The question here is at which strain along [100] under uniaxial stress the density of Nb2Se3 (P2_1/m) reaches 6.72 g/cm³, within 0.01 g/cm³. Calculations with PBE in the unnamed plane-wave code are used to answer it. Only the settings -2.4, -1.2, 0, +1.2 and +2.4 % were available for the runs.

First, 0 % is tried, giving 6.82 g/cm³.

It is known that stretching a crystal usually lowers its density. With the present value too high, the next run therefore uses +1.2 %, which yields 6.77 g/cm³.

Drawing a straight line through the last two results puts the target at about +2.4 %, so the next run is at +2.4 %, the nearest setting available. It gives 6.72 g/cm³.

Here the tolerance is met, and the search stops after three runs in total.